At which biaxial strain in the (110) plane does the in-plane stress of ZnS (zinc blende) come to 3.31 GPa, within 0.30 GPa? This was determined from MS-PBEl calculations in VASP 6.6.1. Only the settings -2, -1, +1 and +2 % are accessible in the present set of runs.

Starting from -2 %, we obtain -2.70 GPa.

At this stage the result was too low. It is known that more stretching needs more tensile stress, so +1 % was chosen next, giving 1.73 GPa.

From a straight line through the two most recent points, the target lies at roughly +2.1 %. At +2 %, the closest setting available, we obtain 3.19 GPa.

The result agrees with the target of 3.31 GPa within the tolerance, so the search stopped here.